To find the share of S replaced by Te at which MoSeS (single layer) attains a lattice parameter b of 5.7780 Å, within 0.0200 Å, we performed a series of r2SCAN calculations with VASP. Since runs are possible only at 0, 25, 50, 75 and 100 %, the answer is restricted to these values.

An initial calculation at 75 % yields 5.8577 Å. Being too high, this result called for a second run to establish the direction of change. At 100 %, we obtain 5.9450 Å. A straight line through the last two results reaches the target at about 52 %. The nearest available setting is 50 %, which gives 5.7763 Å. This value lies within the tolerance, so the search was complete after three runs.